# Search over strain along [0001] under uniaxial stress for a wanted minimum direct gap of TiSiC2 (R3m)

This search looked for the strain along [0001] under uniaxial stress that brought the minimum direct gap of TiSiC2 (R3m) to 2.01 eV, with a tolerance of 0.01 eV, using TASK in GPAW. These calculations started from structures that had already been relaxed with PBE. Calculations could be carried out only at -2, -1, 0, +1 and +2 %.

At 0 %, the first run gave 1.97 eV. The result was too low. With only one point, the direction was unknown, so +2 % was tried next, and it gave 1.91 eV. From the last two runs, a linear estimate placed the target near -1.3 %. The nearest available setting, -1 %, gave 2.01 eV. The tolerance was met at this point, and the search ended.